Our aim was to identify, among 15 lanthanum-doped crystals, a crystal with a change in volume per atom of -2.601 % to within 0.200 %. Each candidate's change in volume per atom was calculated in turn with PET-OMat-S in UPET 0.3.1. Previous calculations provide the distance to the site's neighbours for all candidates, which are summarised in the table that follows.

| candidate | crystal structure | defect | mean distance to neighbours (Å) |
|---|---|---|---|
| ThTc2Si2 | I4/mmm | La-doped, +1.6% biaxial strain in the (001) plane, cell of 25 atoms | 3.317 |
| Zr2HfTiO8 | I-4 | La-doped, cell of 48 atoms | 2.360 |
| BaSrAlGa3 | P3m1 | La-doped, cell of 24 atoms | 3.439 |
| ThB6 | Pm-3m | La-doped, cell of 28 atoms | 3.028 |
| SrB4S7 | Pmn2_1 | La-doped, cell of 48 atoms | 3.258 |
| Ti3AlC | Pm-3m | La-doped, cell of 40 atoms | 2.348 |
| Sc2O3 | C2/m | La-doped, cell of 30 atoms | 2.394 |
| LuY3O6 | R3 | La-doped, cell of 30 atoms | 2.443 |
| BaSrZn2Ge2 | P-6m2 | La-doped, cell of 24 atoms | 3.453 |
| CeO2 | fluorite | La-doped, cell of 24 atoms | 2.473 |
| GdCo5 | P6/mmm | La-doped, cell of 36 atoms | 3.103 |
| SrPd5 | P6/mmm | La-doped, cell of 36 atoms | 3.364 |
| BaAuAs | P6_3/mmc | La-doped, cell of 24 atoms | 3.416 |
| Ba2ZrPbO6 | Fm-3m | La-doped, cell of 40 atoms | 2.901 |
| ThWB4 | Cmmm | La-doped, cell of 24 atoms | 2.928 |

Within lanthanum-doped crystals, earlier results show the distance to the site's neighbours and the change in volume per atom moving in opposite directions for the most part, with a larger distance to the site's neighbours mostly meaning a smaller change in volume per atom, and this informed the order of the search.

The first candidate was La-doped SrB4S7, whose change in volume per atom came out as -1.213 %.

This is too high, so we turned next to a crystal with a larger distance to the site's neighbours, namely La-doped BaSrAlGa3, whose distance to the site's neighbours is 3.439 Å. It gave -1.279 %.

That was higher than wanted, so the search continued with La-doped BaSrZn2Ge2, which has a larger distance to the site's neighbours at 3.453 Å. Its result was -2.637 %.

This is the crystal that was sought, so the search ended here after three runs.